## Films that contain aluminium: selection by ionisation energy

This section searches 13 films that contain aluminium for a crystal with an ionisation energy of 7.853 eV, allowing a deviation of 0.060 eV. Calculations with HSE06@PBE in GPAW 26.7.0 are carried out for one candidate after another. Structural relaxation was done separately, with PBE, before the properties were calculated.

The table below lists the band gap of each candidate, taken from earlier calculations.

```json
[
  {"candidate": "Al2Ga3SbN6(100)", "crystal structure": "–", "film": "10 Å, Sb at the surface", "band gap (eV)": 3.3},
  {"candidate": "AlGa3AsP3(010)", "crystal structure": "Cm", "film": "7.9 Å", "band gap (eV)": 2.0},
  {"candidate": "GaAl3N4(010)", "crystal structure": "Cm", "film": "6.3 Å", "band gap (eV)": 3.7},
  {"candidate": "Al2Rh4S9(0001)", "crystal structure": "–", "film": "8 Å, Al at the surface", "band gap (eV)": 1.9},
  {"candidate": "AlBN2(010)", "crystal structure": "Cm", "film": "4.1 Å", "band gap (eV)": 2.6},
  {"candidate": "Al2O3(0001)", "crystal structure": "R-3c", "film": "8.7 Å", "band gap (eV)": 6.4},
  {"candidate": "AlAs(110)", "crystal structure": "zinc blende", "film": "6.1 Å", "band gap (eV)": 0.9},
  {"candidate": "AlAuO2(10-10)", "crystal structure": "P6_3/mmc", "film": "7.6 Å", "band gap (eV)": 1.1},
  {"candidate": "AlInS3(10-10)", "crystal structure": "R-3", "film": "7.3 Å", "band gap (eV)": 2.4},
  {"candidate": "AlIn2AsP2(11-20)", "crystal structure": "P3m1", "film": "10.4 Å", "band gap (eV)": 1.7},
  {"candidate": "Al5GaAs6(10-10)", "crystal structure": "P31m", "film": "6.1 Å", "band gap (eV)": 1.6},
  {"candidate": "Al2GaP3(100)", "crystal structure": "I-4m2", "film": "3.9 Å", "band gap (eV)": 3.0},
  {"candidate": "Al5GaAs4P2(010)", "crystal structure": "Cm", "film": "18.0 Å", "band gap (eV)": 1.7}
]
```

Earlier results for films that contain aluminium indicate that the band gap and the ionisation energy mostly rise together. Candidates with a larger band gap are therefore expected to have a higher ionisation energy. The search begins with Al2Rh4S9(0001), and the calculation gives 6.887 eV. The value falls short of the target. The next choice is GaAl3N4(010), which has a larger band gap of 3.7 eV, and the calculation gives 6.750 eV. Here the rule of thumb fails: GaAl3N4(010) moves the result away from the target. The band gap alone cannot predict the outcome, so the search proceeds. Because the last result is too low, the search moves to a crystal with a larger band gap, namely Al2O3(0001) (6.4 eV). The result is 7.853 eV. That result is within the tolerance, so this is the crystal that was sought.